At which thickness of a film with (001) faces does AlCo (P2_13) reach a density of states near the Fermi level of 1.04 states/eV per atom, within 0.02 states/eV per atom? We settle this with PBEsol calculations done in VASP. The setup allows runs at 6.8, 9.1, 11.4 and 13.6 Å only, and nothing in between.

A first run at 9.1 Å yields 1.17 states/eV per atom. Too high, and with one run we do not know in which direction to change the setting. The second run, at 13.6 Å, gives 1.04 states/eV per atom. That result falls inside the tolerance, and the search ends after two runs.